The electron affinity of sheets that contain sulfur and the search for a specified value

Which of 10 sheets that contain sulfur has an electron affinity of 3.667 eV, to within 0.060 eV? To answer this, candidates are calculated one after another with HSE03 in VASP 6.6.1. Prior to these calculations, all structures were relaxed with PBE+D3(BJ).

The band gap of each candidate is known from earlier calculations and is listed below.

```
candidate                          form  band gap (eV)
MoS2              turned 180°, S over S          1.984
GeSnSe2S2                      3 layers          0.682
Hf2TiSnS8                  single layer          1.286
PtS2                       single layer          2.535
TiS2                       single layer          0.414
Hf2TiS6                        2 layers          1.111
GaS        turned 180°, S over a hollow          2.648
GaInSeS                        2 layers          1.855
WS2                            5 layers          1.392
SnS2                           3 layers          2.109
```

For sheets that contain sulfur, earlier results indicate that the electron affinity is mostly smaller where the band gap is larger. This trend is used to choose the next candidate.

For TiS2, the first candidate, the electron affinity comes out as 5.551 eV. Since the result is too high, the search moves to a larger band gap. The candidate SnS2, whose band gap is 2.109 eV, gives 5.034 eV. This is too high, so a crystal with a larger band gap is taken next. The choice is GaS, with a band gap of 2.648 eV, and it gives 3.699 eV. This result matches the target within the tolerance, so the crystal is the one being looked for. The search required three runs.